# Looking through films with (100) faces for a set value of minimum direct gap

This search goes through 12 films with (100) faces one at a time, calculating the minimum direct gap with PBEsol in VASP 6.6.1, until one reaches 0.4 eV within 0.1 eV.

The mean nearest-neighbour distance of each candidate is known from earlier calculations:

| candidate | crystal structure | film | mean nearest-neighbour distance (Å) |
|---|---|---|---|
| AgAuS(100) | Cmcm | 4.5 Å | 2.3251 |
| Cd5TeSe2S2(100) | Imm2 | 6.4 Å | 2.5460 |
| AlGaInSb3(100) | Imm2 | 8.9 Å | 2.6843 |
| Zn4CdSe4S(100) | Imm2 | 4.0 Å | 2.3450 |
| Al2O3(100) | C2/m | 22.9 Å | 1.7908 |
| ZrO2(100) | – | 9 Å, Zr at the surface | 2.0562 |
| KCuS2(100) | Cmcm | 8.1 Å | 2.3990 |
| Cd2TeSe(100) | Pmn2_1 | 4.4 Å | 2.6152 |
| SrHf2PbO6(100) | I-42m | 5.7 Å | 2.0520 |
| TeSe(100) | C2 | 22.3 Å | 2.6175 |
| TiAg4S4(100) | I-42m | 8.8 Å | 2.3436 |
| YNbO4(100) | P2_1 | 10.2 Å | 1.9872 |

Among films with (100) faces, a larger mean nearest-neighbour distance has mostly gone with a smaller minimum direct gap in earlier results. The search uses this as a guide.

1. First up is TiAg4S4(100), which gives 0.7 eV.
2. As the result is above the target, the next candidate should have a larger mean nearest-neighbour distance. KCuS2(100), at 2.3990 Å, comes out at 0.4 eV.

That is the one. Two runs in all.